**Tuning the mean nearest-neighbour distance of NaYAsBr (R3m) through the thickness of a film with (11-20) faces**

The mean nearest-neighbour distance of NaYAsBr (R3m) should come to 2.7624 Å, within 0.0030 Å. Runs with LDA in the unnamed code search for the thickness of a film with (11-20) faces that gives it. We can run at 4.1, 8.2, 12.4 and 16.5 Å only.

The first run, at 4.1 Å, gives 2.7194 Å.

The opening run took the outermost setting and fell short of the target. This leaves a single direction open. Moving to 12.4 Å gives 2.7629 Å.

This is within tolerance of the target, so the search ends.